Tuning the Young's modulus of Mg3CdTe3Se (Pmm2) by share of Te replaced by S

This search looks for the share of Te replaced by S that gives Mg3CdTe3Se (Pmm2) a Young's modulus of 48.4 GPa, with a tolerance of 0.8 GPa. All runs use PET-MAD-S 1.6 in UPET. Runs are available only at 0, 33.3, 66.7 and 100 %.

At 33.3 %, the first result is 43.4 GPa. The first value falls short of the target. A run at 100 % is needed to show the direction and yields 52.1 GPa.

A linear estimate points to roughly 72 %, so the next run is at the nearest setting, 66.7 %. It gives 48.4 GPa. This lies within the tolerance of the target, so the search ends.